Finding the strain along [100] under uniaxial stress that gives Sc6AlInN8 (Pmmm) the wanted uniaxial stress

For Sc6AlInN8 (Pmmm), I look for the strain along [100] under uniaxial stress that brings the uniaxial stress to 2.632 GPa, with a tolerance of 0.600 GPa. Each run is a PET-OMat-S+D3(BJ) calculation in UPET 0.3.1. I can only run the calculation at the following settings: -1.5, -0.75, +0.75 and +1.5 %.

I start with a run at +1.5 % and obtain 5.364 GPa. My result is too high at this point. Since more stretching needs more tensile stress, the next setting should be +0.75 %. It gives 2.727 GPa. With this I have reached 2.632 GPa within the tolerance, after two runs in all.